Using MACE-MPA-0 in MACE 0.3.16, we calculate the density of CaMg2 (P6_3/mmc) at several values of the share of Ca replaced by Sr until it reaches 1.74 g/cm³, within 0.03 g/cm³. Calculations are available only at 0, 25, 50, 75 and 100 %, so the answer has to be chosen from among these settings.

The first run, at 50 %, gives 2.09 g/cm³. The value is above the target, but one run alone does not show the direction, so we try 75 % next and obtain 2.24 g/cm³. The last step went the wrong way, so the next run is at 25 %, on the other side. It gives 1.91 g/cm³. The direction was right, but the step was too small. Going on to 0 % yields 1.73 g/cm³. That is close enough to the target, and the search is complete after four runs.